The strain along [110] under uniaxial stress required for CoSi (P2_13) to have a density of 6.985 g/cm³, within a tolerance of 0.007 g/cm³, is found through a series of PET-MAD-S 1.6 calculations in UPET. Calculations are available only at the settings -4.5, -3, -1.5 and 0 %.

The first run, at -4.5 %, gives 7.032 g/cm³. Physical reasoning fixes the next step. The present value is too high, and stretching a crystal usually lowers its density, so the search continues with -1.5 %, giving 6.936 g/cm³.

By a linear estimate through the last two points, the target lies at about -3.0 %. The next run therefore uses -3 % and gives 6.984 g/cm³. After three runs, the search ends at -3 %, where the value of 6.984 g/cm³ meets the target.